Runs with PET-OMat-S in UPET determine at which strain along [0001] under uniaxial stress the mean nearest-neighbour distance of GaInO3 (P6_3/mmc) equals 2.012 Å, within 0.001 Å. The search is limited to the settings -1.6, -0.8, 0, +0.8 and +1.6 %.

The search begins at 0 %, with a result of 2.018 Å. The value so far is too high. Since stretching a crystal usually moves its atoms apart, the search moves to −0.8 %, which gives 2.015 Å. A linear estimate from the last two runs puts the target near −1.60 %. We run at −1.6 %, the closest available setting, and obtain 2.012 Å. That is within the tolerance, which ends the search after three runs.